The task is to find the share of P replaced by Sb at which BP (zinc blende) has a volume per atom of 13.31 Å³. A result within 0.30 Å³ counts. We use PBE in Quantum ESPRESSO. We can only run the calculation at a fixed set of settings. These are 0, 25, 50, 75 and 100 %.

We start at 50 %. The result is 14.77 Å³. We are too high, and one point says nothing about the slope. Next we run at 0 %, and get 11.75 Å³. Draw a straight line through the last two runs. It reaches the target at about 26 %. The nearest available setting is 25 %. It gives 13.21 Å³. That meets the tolerance. No further runs are needed.